**LiF (rock salt): the density as a function of the share of F replaced by Cl**

The task is to determine the share of F replaced by Cl that brings the density of LiF (rock salt) to 2.235 g/cm³ ± 0.020 g/cm³, by calculations with PET-OMAD-S in UPET. No setting other than 0, 25, 50, 75 and 100 % is available for a run.

Starting at 100 %, the calculation returns 2.168 g/cm³. A value too low at the extreme setting leaves settings on one side only. Of these, 50 % comes next. Its result is 2.230 g/cm³. With the target at 2.235 g/cm³, the result falls within the tolerance. The search therefore stops.